Suppose we need a volume per atom of 21.596 Å³, within 0.700 Å³, and have 17 crystals of space group C2/m to choose from. Using SevenNet-l3i5 in SevenNet 0.13.0, we calculate the volume per atom of one candidate after another.

For guidance we use the mean atomic mass, which is known for all candidates:

| candidate | mean atomic mass (u) |
|---|---|
| W2MoSi6 | 70 |
| Hf3As2 | 137 |
| Ag2IBr | 106 |
| CoNi2Rh | 70 |
| Mg2ZnO3 | 27 |
| Ti3Bi4O12 | 62 |
| Ba2LaNbS6 | 70 |
| LaScAu2O4 | 80 |
| SiGePb2O8 | 54 |
| V2CoSe4 | 68 |
| Sc5InN6 | 35 |
| Fe2WB3 | 55 |
| Sr4ScNbO8 | 44 |
| NiCuAg2Sn4 | 102 |
| CsSrFe4As4 | 74 |
| TaSbO5 | 55 |
| PtRu2 | 132 |

Earlier results show a rule for crystals of space group C2/m: if the mean atomic mass is higher, the volume per atom is mostly larger too. The choice follows this rule. We start with Ti3Bi4O12. Its volume per atom comes out as 13.391 Å³. That is too low, so the next crystal should have a higher mean atomic mass: Ag2IBr, with 106 u. It gives 27.368 Å³. Fitting a straight line to the last two points suggests a mean atomic mass of about 88 u. The candidate closest to that is LaScAu2O4 (80 u): 16.947 Å³. The last two results give a linear estimate of about 92 u for the mean atomic mass. Of the remaining crystals, NiCuAg2Sn4, at 102 u, is nearest, and it gives 21.301 Å³. This is the crystal we were looking for.